For CaS (rock salt), we search for the biaxial strain in the (111) plane that brings the mean nearest-neighbour distance to 2.812 Å. A result within 0.002 Å counts as a match. The method is PBEsol, and the program is Quantum ESPRESSO 7.5. Only the following settings are possible for the runs: -1.6, -0.8, 0, +0.8 and +1.6 %.

The first result, at 0 %, is 2.816 Å. The value so far is too high. We know that stretching a crystal usually moves its atoms apart. So the next run used -0.8 %. It gave 2.806 Å. -0.8 % and 0 % are neighbouring settings. Their results enclose the target of 2.812 Å. Still, both miss the tolerance. The nearer result is for 0 %, at 2.816 Å. A straight line between them meets the target at about -0.32 %.